### Picking a crystal with a set change in volume per atom from point defects in crystals that contain niobium

Which of these 11 point defects in crystals that contain niobium has a change in volume per atom of 2.4 %, give or take 0.1 %? One candidate at a time, PBE+D3(BJ) calculations in GPAW answer that. Here is the distance to the site's neighbours for each candidate, taken from earlier calculations:

```
candidate	crystal structure	defect	mean distance to neighbours (Å)
NbTeS	P-6m2	Bi-doped, cell of 24 atoms	2.9173
NbS2	P6_3/mmc	Ta-doped, cell of 24 atoms	2.4613
TaNbSe2S2	P-6m2	Sc-doped, cell of 24 atoms	2.5549
Nb2WMoS8	P3m1	12.5% Ta	2.4471
NbWTeS3	P3m1	Se-doped, cell of 24 atoms	2.5715
NbMo3SeS7	P3m1	Sb-doped, cell of 36 atoms	2.9398
TaNbS4	P-3m1	12.5% Br	2.6937
NbVSe4	P-6m2	Mo-doped, cell of 24 atoms	2.5404
Nb4Se5S3	P3m1	Cl-doped, cell of 36 atoms	2.5356
NbCl4	C2/m	S-doped, cell of 30 atoms	2.3486
Nb4TeSe7	P3m1	Sc-doped, cell of 36 atoms	2.6754
```

Earlier results for point defects in crystals that contain niobium show that those with a larger distance to the site's neighbours mostly have a larger change in volume per atom, which helps guide the choice.

For Bi-doped NbTeS, the first candidate, the calculation gives 4.5 %. Since the result is above the target, I picked Sc-doped Nb4TeSe7, with a smaller distance to the site's neighbours of 2.6754 Å, and got 1.1 %. To bring the value up, TaNbS4 with 12.5% Br is next, as its distance to the site's neighbours is larger (2.6937 Å). The result is 2.3 %. Close enough: this is the crystal that was wanted.